### Finding the biaxial strain in the (010) plane that gives ZrNiSi2 (Pmn2_1) the wanted mean nearest-neighbour distance

For ZrNiSi2 (Pmn2_1), we search for the biaxial strain in the (010) plane that gives a mean nearest-neighbour distance of 2.4271 Å, within 0.0007 Å. Each run uses MACE-MPA-0 in MACE 0.3.16. The workflow accepts only -1.5, -1, -0.5 and 0 % as settings, so the answer has to come from this list.

We begin with 0 %, which gives 2.4410 Å. The current value is too high. Physics tells us that stretching a crystal usually moves its atoms apart. On that basis we pick -0.5 % next and get 2.4356 Å.

A straight line through the last two runs reaches the target at about -1.29 %. The nearest available setting is -1.5 %, which gives 2.4268 Å. This meets the target of 2.4271 Å within the tolerance, which ends the search after three runs.